At what share of Si replaced by Sb does the lattice parameter c of SiSn (Pmma) reach 6.034 Å, within 0.005 Å? Calculations with r2SCAN in VASP 6.6.1 answer the question. Runs were possible at a fixed set of values, namely 0, 6.25, 12.5 and 25 %.

A first run at 25 % returns 5.931 Å.

The first result, from an end of the range, was too low. All remaining settings lie on one side of it. The next choice is 6.25 %. That run returns 6.037 Å. This meets the target closely enough, and the search ends.